### Search over biaxial strain in the (001) plane for a target density in AlGaCu2O4 (Imm2)

We search for the biaxial strain in the (001) plane at which the density of AlGaCu2O4 (Imm2) reaches 5.602 g/cm³ within 0.007 g/cm³, using PET-OMat-S calculations in UPET. The available settings are limited to -1, -0.5, 0, +0.5 and +1 %.

At 0 %, the first calculation yields 5.532 g/cm³. The current value is too low. Since stretching a crystal usually lowers its density, the next run uses -0.5 % and gives 5.568 g/cm³. A linear estimate from the last two runs places the target near -0.97 %. We run the closest available setting, -1 %, and obtain 5.605 g/cm³. The search therefore ends after three runs, since the result falls within the tolerance.